Target: a density of 4.69 g/cm³, within 0.20 g/cm³, among 14 crystals that contain sodium. Method: PET-OMAD-S+D3(BJ) in UPET 0.3.1, one candidate per run.

The following table lists the candidates with their mean atomic mass, which is known beforehand.

| candidate | mean atomic mass (u) |
|---|---|
| NaLiTaNbO6 (R3) | 40.0 |
| NaNbO3 (P4/mbm) | 32.8 |
| NaSrHfBiO6 (F-43m) | 59.4 |
| NaLi4F5 (I4/mmm) | 14.6 |
| Cs2NaYBr6 (Fm-3m) | 85.7 |
| NaInW2O8 (P2) | 52.8 |
| Na2In3AgS6 (C2/m) | 57.6 |
| NaHS (Pbcm) | 18.7 |
| Na3TeF (Pm-3m) | 43.1 |
| Na3LiVInO6 (P1) | 28.1 |
| Cs2NaLaBr2Cl4 (I4/mmm) | 72.9 |
| Na2HgO2 (I4/mmm) | 55.7 |
| NaLi2As (Heusler) | 27.9 |
| NaCl (rock salt) | 29.2 |

The choice of candidates is guided by a trend seen in earlier results for crystals that contain sodium: where the mean atomic mass is higher, the density is mostly higher as well.

The first candidate is NaLiTaNbO6, with a density of 6.01 g/cm³. The value is too high, so the search turns to a lower mean atomic mass: NaLi2As, at 27.9 u, gives 3.10 g/cm³. Assuming a linear relation through the last two results, the target corresponds to a mean atomic mass of about 34.5 u. The remaining candidate closest to this is NaNbO3, with a mean atomic mass of 32.8 u, and it yields 4.68 g/cm³. The result matches the target of 4.69 g/cm³ within the tolerance, and this crystal is the one sought. The search ends after three runs.